Task: find the pressure at which the maximum zone-centre phonon frequency without LO shift of HgS (zinc blende) reaches 184.7 cm⁻¹, within 1.0 cm⁻¹. Each trial is a PBEsol calculation in VASP. Runs can only be set up at the following settings: 0, 1, 2 and 3 GPa.

The first run, at 0 GPa, gives 171.1 cm⁻¹.

Since the starting setting was an extreme one and its result came out too low, the search can only move in one direction. Trying 1 GPa gives 178.3 cm⁻¹.

Drawing a straight line through the last two results gives an estimate of about 1.9 GPa. We run at 2 GPa, the nearest available setting, and get 184.8 cm⁻¹.

Since this is within the tolerance, no further runs are needed. In total the search took three runs.